Setting the pressure of Y (bcc) by variation of volume per atom

The aim is to find the volume per atom that brings the pressure of Y (bcc) to -0.1 GPa, within a tolerance of 0.5 GPa. The calculations are carried out with LDA in the unnamed plane-wave code. The accessible settings are limited to 26.39, 29.907, 29.989, 31.189, 32.388 and 33.588 Å³, and the answer is therefore confined to these values.

The series began at 26.39 Å³, with a result of 6.7 GPa.
Since the value so far is too high and a smaller volume means a higher pressure, the search continued with 31.189 Å³. This run gave -1.6 GPa.
The last two results, joined by a straight line, indicate roughly 30.322 Å³. At 29.989 Å³, the closest setting, the result was 0.0 GPa.
The target is thus met within the tolerance, and the search concludes.